**The maximum zone-centre phonon frequency without LO shift across crystals that contain germanium and a match to the target**

I went looking among 13 crystals that contain germanium for one with a maximum zone-centre phonon frequency without LO shift of 389.55 cm⁻¹ (tolerance 10.00 cm⁻¹), running CP2K 2026.2 with LDA on one candidate after another.

Here is the mean nearest-neighbour distance for each candidate, taken from earlier calculations:

```
candidate         mean nearest-neighbour distance (Å)
Si3Ge (Pmc2_1)                                 2.3377
Ti2SiGe (Pmmm)                                 2.5848
Ge2SeS (R-3m)                                  2.6848
GePbAs2 (R3m)                                  2.4847
Si2Ge (Imm2)                                   2.3456
Ge7C (R3)                                      2.1556
GeBi2Se4 (R3m)                                 2.7987
Si5GeSn2 (P-42m)                               2.4163
ZrGeO4 (I-4m2)                                 1.9086
ZnSiGe2Te2 (R3m)                               2.4616
SiGe3 (P-3m1)                                  2.3870
Ge7C (Pmn2_1)                                  2.1992
GaInGe2Te5 (R3m)                               2.8226
```

The choice was guided by earlier results on crystals that contain germanium: those with a larger mean nearest-neighbour distance mostly have a lower maximum zone-centre phonon frequency without LO shift.

For Ge7C (R3), my first calculation, I got 566.78 cm⁻¹. The result exceeded the target, and a candidate with a larger mean nearest-neighbour distance was chosen, Si5GeSn2 at 2.4163 Å. This gave 445.37 cm⁻¹. A linear estimate from the two latest results gives a mean nearest-neighbour distance near 2.5362 Å. I picked Ti2SiGe, whose mean nearest-neighbour distance of 2.5848 Å is closest, and found 377.40 cm⁻¹. Joining the last two results with a straight line, I expected the target at a mean nearest-neighbour distance of roughly 2.5547 Å. So I took GePbAs2 (2.4847 Å) and got 298.57 cm⁻¹. The result for GePbAs2 moved away from the target, against the rule of thumb, so the mean nearest-neighbour distance clearly isn't all that counts. I carried on with the search. As the last result was too low, the search moved to a smaller mean nearest-neighbour distance and took ZnSiGe2Te2 (2.4616 Å), giving 384.83 cm⁻¹. That makes this the crystal I was after, matching 389.55 cm⁻¹ closely enough.